### Finding the strain along [001] under uniaxial stress that gives Ba2HfTiO6 (P4/mmm) the band gap I want

Which strain along [001] under uniaxial stress brings the band gap of Ba2HfTiO6 (P4/mmm) to 1.839 eV, within 0.008 eV, can be answered with PBEsol calculations in Quantum ESPRESSO, and that is what was done here. Keep in mind that the available settings are limited to 0, +1.5, +3 and +4.5 %.

A first calculation at +4.5 % comes out at 1.684 eV. The first run used the setting at the very end of the range, and its result was too low, so the search continued with the settings on the only side left, beginning with +3 %. It gave 1.738 eV. A straight line through the last two runs reaches the target at about +0.2 %. The nearest available setting is 0 %, which gives 1.834 eV. This is close enough to the target of 1.839 eV, and the search ends after three runs.